On the strain along [001] under uniaxial stress required for a given mean nearest-neighbour distance of MgSiSnO5 (Amm2)

To find the strain along [001] under uniaxial stress at which MgSiSnO5 (Amm2) has a mean nearest-neighbour distance of 1.894 Å (within 0.001 Å), I ran a series of PBE calculations in the unnamed plane-wave code. Please keep in mind that only 0, +0.8, +1.6 and +2.4 % can be computed. Intermediate settings are not accessible.

At +0.8 %, the calculation gives 1.886 Å. At this point the result is too low. It is known that stretching a crystal usually moves its atoms apart, so the search moves to +1.6 %. This gives 1.890 Å. Drawing a straight line through the two most recent points puts the target near +2.40 %, so the next run is at +2.4 %, the closest setting available, and it yields 1.893 Å. This lies within the tolerance, so the search ends here.